Screening crystals that contain selenium by band gap

Among 14 crystals that contain selenium, which has a band gap of 0.778 eV? We accept a deviation of 0.050 eV. The band gap comes from revPBE+D3(BJ) calculations in CP2K, one candidate at a time. The geometries come from an earlier relaxation with PBE+D3(BJ). We already have the mean atomic mass for all candidates. The table lists it.

```
candidate,structure,mean atomic mass (u)
Bi2TeSeS,R3m,131.32
Sn4Te4SeS3,P3m1,96.70
Ga3In3Te2Se4,Cm,93.73
Ga2TeSe,P-6m2,86.50
Ga2SeS,R3m,62.62
CuSe,P4/nmm,71.26
GeSnSe4,P2/m,84.54
Bi2TeSeS,P2_1/m,131.32
Ga2SeS,P-6m2,62.62
GaIn3Se4,Cm,91.26
In2TeSe,Cm,109.05
Ga6TeSe3S2,P321,70.58
P2Se3,P2_1/c,59.77
GeAsSe,Pnna,75.51
```

Earlier results for crystals that contain selenium link the two properties: a higher mean atomic mass usually means a smaller band gap. We use this to choose.

The first candidate is In2TeSe. Its band gap comes out as 0.279 eV. That is too low. So we take a crystal with a lower mean atomic mass: GeSnSe4, at 84.54 u. It gives 0.000 eV. GeSnSe4 breaks the rule, since its result moved away from the target. The mean atomic mass alone does not decide. We continue. Since the value is too low, the next candidate has a lower mean atomic mass. That is P2Se3, with 59.77 u. Its result is 0.809 eV. This is the crystal we looked for.